Effective hole mass of GaAlN2 (Pmn2_1) as a function of biaxial strain in the (100) plane

Which biaxial strain in the (100) plane brings the effective hole mass of GaAlN2 (Pmn2_1) to 0.624 mₑ? We accept results within 0.004 mₑ. Each run is done with VASP at the PBEsol level. Only the settings -3, -1.5, 0, +1.5 and +3 % are available for runs.

At 0 %, the first calculation gives 0.615 mₑ. This is too low. One run does not show which way to go, so we try -3 % next. It gives 0.635 mₑ. The last two runs suggest, by a straight line, a setting of about -1.4 %. The closest we can use is -1.5 %. It gives 0.625 mₑ. That is close enough to 0.624 mₑ. We stop after three runs.